Dependence of the mean nearest-neighbour distance of WSe2 (P6_3/mmc) on shear strain between [11-20] and [1-100], with a search for a set value

At which shear strain between [11-20] and [1-100] the mean nearest-neighbour distance of WSe2 (P6_3/mmc) reaches 2.561 Å, within 0.001 Å, is determined below by a series of rVV10 calculations in the unnamed plane-wave code. The available runs are restricted to the settings 0, +1.2, +2.4 and +3.6 %.

A first calculation at 0 % gives 2.574 Å. Because the initial run was made at the extreme setting and its value was too high, the search could continue in one direction only. At +1.2 % the value is 2.569 Å. A straight line through the last two runs reaches the target at about +3.1 %. The nearest available setting is +3.6 %, which gives 2.560 Å. The value is within the tolerance of the target, so the search stops here, after three runs in total.